## Finding the pressure that gives HfRuMoN3 (I4mm) a wanted lattice parameter c

The task: find the pressure at which HfRuMoN3 (I4mm) has a lattice parameter c of 12.76 Å, to within 0.02 Å. Each run is a PBEsol calculation in VASP. Only the settings 0, 4, 8 and 16 GPa are available for runs.

The search begins at 8 GPa, which gives 12.92 Å. Because pressure usually shortens the lattice parameters, a value that is too high points to 16 GPa. That run gives 12.77 Å. The result is within the tolerance, so no more runs are needed. The search took two runs.